For InAs (zinc blende), the strain along [111] under uniaxial stress is to be found at which the mean nearest-neighbour distance equals 2.6361 Å within 0.0003 Å. To this end, a series of calculations is performed in tblite 0.8.0 with GFN1-xTB. Runs were possible at -1.5, -0.75, 0, +0.75 and +1.5 % only, and the discussion below is confined to these settings.

Beginning at 0 %, the first run returns 2.6347 Å. At +0.75 %, the calculation gives 2.6355 Å. This setting was selected because the preceding value was too low and because stretching a crystal usually moves its atoms apart. Drawing a straight line through the two most recent results, the target would be met at approximately +1.31 %. The calculation is therefore made at +1.5 %, the nearest available setting, and gives 2.6363 Å. As this value is within the tolerance of the target, the search is concluded, having required three runs in total.

In summary, the complete sequence of runs is set out in the following table.

<table>
<tr><th>strain (%)</th><th>mean nearest-neighbour distance (Å)</th></tr>
<tr><td>0</td><td>2.6347</td></tr>
<tr><td>0.75</td><td>2.6355</td></tr>
<tr><td>1.5</td><td>2.6363</td></tr>
</table>